Using PBEsol in Quantum ESPRESSO, we searched for the pressure at which the volume per atom of TiCr3Mo4N8 (P3m1) came to 8.91 Å³, within 0.01 Å³. Calculations could be done only for the settings 0, 2, 4, 6 and 8 GPa, and no values between or beyond these were available.

The first setting tried was 0 GPa, and the result was 9.05 Å³. At this point the value was too high. From physics, pressure lowers the volume per atom. Following this, 4 GPa was run next and gave 8.95 Å³. A linear estimate based on the last two runs gave about 5.6 GPa. The run at the nearest available setting, 6 GPa, gave 8.91 Å³. This was within the tolerance of the target, so the search ended.